### Crystals of 5 elements screened for a given shear modulus

Sought is a crystal among 12 crystals of 5 elements whose shear modulus is 27 GPa (within 3 GPa). Candidates are calculated one after the other with PET-OMat-S, using UPET 0.3.1.

From earlier calculations, the following values of volume per atom are available for the candidates:

```
candidate,volume per atom (Å³)
LiFe3Co3Si3Ge (R3m),11.81
MnFePb4Te2Se4 (P3m1),27.53
Ti4Ni4Si2GeSn (Pm),14.29
In2B2SbAs2P (Pmm2),21.37
AlGa3In2Sb4As2 (Cm),29.96
MnCoNi2Pd2Pt2 (Pmmm),13.64
MgZnCd2TeS3 (P1),26.05
Hf4Ti2SiGeO16 (P-4m2),11.87
Li2AlInW4O16 (C2),11.39
Hf2Sn2TeSe4S3 (P1),34.44
Mg4Cd2P2ICl5 (I4/mmm),22.98
AlIn4SbAs5P (Cm),28.79
```

Previous calculations on crystals of 5 elements mostly show a lower shear modulus for those with a larger volume per atom. The search was guided accordingly. First, Ti4Ni4Si2GeSn is tried, giving 67 GPa. The value lies above the target, and a candidate with a larger volume per atom is taken: MgZnCd2TeS3 (26.05 Å³), which gives 19 GPa. Fitting a straight line to the last two results gives a volume per atom of about 24.09 Å³. So Mg4Cd2P2ICl5 is next, at 22.98 Å³. Its result is 27 GPa. This crystal matches the target of 27 GPa within the tolerance and is taken as the result of the search.